This search seeks the share of In replaced by Pb at which the lattice parameter a of InAs (zinc blende) equals 6.2496 Å within 0.0060 Å, computed with rev-vdW-DF2 in CP2K. Calculations are available only at 0, 6.25, 12.5 and 25 %.

We begin at 25 % and obtain 6.3121 Å. An end setting was tried first, and its result exceeded the target. Settings on one side are left, so 6.25 % is run next, yielding 6.2241 Å.

A linear estimate from the last two runs points to about 11.7 %. We run the nearest setting, 12.5 %, and obtain 6.2536 Å. This meets the target of 6.2496 Å within tolerance, ending the search after three runs.

The table below lists every run in chronological order.

| share replaced (%) | a (Å) |
|---|---|
| 25 | 6.3121 |
| 6.25 | 6.2241 |
| 12.5 | 6.2536 |